The density of LiFeP (P4/nmm) should come to 3.98 g/cm³, within 0.01 g/cm³. Calculations in VASP with PBEsol show at which strain along [110] under uniaxial stress this happens. Runs are possible only at 0, +1.5, +3 and +4.5 %.

At 0 %, the first result is 4.01 g/cm³. The current result is too high. It is known that stretching a crystal usually lowers its density. This points to +3 %, which gives 3.94 g/cm³.

A straight line through the last two results puts the target at roughly +1.3 %. At +1.5 %, the nearest setting available, the value is 3.98 g/cm³. With this result inside the tolerance, the search ends. It takes three runs in all.